We want a crystal with a maximum zone-centre phonon frequency without LO shift of 278.5 cm⁻¹, within 10.0 cm⁻¹, from a list of 10 crystals that contain caesium. Method: PET-MAD-S 1.6, program: UPET, one candidate per run.

The mean atomic mass of each candidate is already known:

| candidate | structure | mean atomic mass (u) |
|---|---|---|
| Cs2AgPdF6 | Fm-3m | 59 |
| Cs2NaBr3 | P-3m1 | 88 |
| CsAu | CsCl type | 165 |
| CsRbInAgCl6 | F-43m | 65 |
| Cs2CuPdF6 | Fm-3m | 55 |
| Cs3RbLi2In2I12 | R3m | 113 |
| Cs2LaTlCl6 | Fm-3m | 82 |
| Cs2AuPdF6 | Fm-3m | 68 |
| Cs2Mg2SbP | P4mm | 78 |
| Cs3RbI4 | Im-3m | 124 |

In earlier results for crystals that contain caesium, those with a higher mean atomic mass mostly showed a lower maximum zone-centre phonon frequency without LO shift. So we lean on the mean atomic mass when choosing. The first run is Cs3RbLi2In2I12, giving 247.6 cm⁻¹. Below target. Next is Cs2NaBr3, with a lower mean atomic mass (88 u). Result: 156.6 cm⁻¹. The result for Cs2NaBr3 goes against the guide, so there is more at play than mean atomic mass. We keep going. Since the value was too low, the next candidate needed a lower mean atomic mass. Cs2CuPdF6, at 55 u, was run and gave 353.3 cm⁻¹. From a straight line through the last two results, we'd want a mean atomic mass near 68 u. Cs2AuPdF6 comes nearest (68 u) and gives 427.8 cm⁻¹. Not what the rule of thumb predicted: Cs2AuPdF6 is further off. Mean atomic mass isn't everything here. On to the next. Since the value exceeds the target, the next candidate is Cs2LaTlCl6, whose mean atomic mass is higher at 82 u. Its result is 272.0 cm⁻¹. This is the crystal we were looking for, found after five runs.